Search over the pressure for a desired volume per atom of YAgO3 (P6_3cm)

This search looks for the pressure that brings the volume per atom of YAgO3 (P6_3cm) to 12.728 Å³, with a tolerance of 0.070 Å³, using PBE calculations run in VASP 6.6.1. We were able to run the calculations at 0, 4, 8 and 16 GPa, and at no other settings.

A first calculation at 0 GPa gives a value of 14.045 Å³. With the value too high, the choice of the next setting follows from the fact that pressure lowers the volume per atom. Accordingly, 8 GPa is tried next, and it yields 13.305 Å³. Based on a linear estimate through the last two runs, the target should lie at about 14.2 GPa. At 16 GPa, the nearest available setting, the result is 12.736 Å³. This is within the tolerance, and the search ends with three runs in total.